This section searches for the thickness of a film with (100) faces that gives Y2Sc2InN5 (C2/m) a work function of 3.752 eV, with a tolerance of 0.020 eV. All runs use PBEsol, as implemented in Quantum ESPRESSO. The available settings are limited to 4.8, 9.5, 14.3 and 19.1 Å.

The search begins at 14.3 Å, with a result of 3.368 eV. This falls short of the target. A second run at 9.5 Å is needed to find the direction, and it gives 3.445 eV.

The target is not yet reached in this direction. At 4.8 Å, further on, the value is 3.739 eV. The target value 3.752 eV is reached within the tolerance, which ends the search.